Which of these 8 crystals with the fcc structure has an electron–phonon coupling constant of 0.9, within 0.1? We find out by calculating electron–phonon coupling constant for one candidate after another with r2SCAN in the unnamed plane-wave code. Earlier calculations give us the Fermi velocity for each candidate, listed here:

```
candidate	mean Fermi velocity (×10⁵ m/s)
Li	8.8
Au	14.2
Ti	3.5
Ag	14.7
Na	11.1
Zr	4.9
Cu	11.4
Re	7.7
```

Earlier results for crystals with the fcc structure show that those with a higher Fermi velocity mostly have a smaller electron–phonon coupling constant. We can use that to guide the choice.

Our first calculation is for Na, and it gives 0.1. Since the result is below the target, we pick Zr with its lower Fermi velocity of 4.9 ×10⁵ m/s. That gives 1.3. A linear estimate from the last two runs points to a Fermi velocity of around 7.0 ×10⁵ m/s. So next is Re, at 7.7 ×10⁵ m/s, and the result is 0.9. That matches the target of 0.9 within the tolerance, so this crystal is the one we wanted.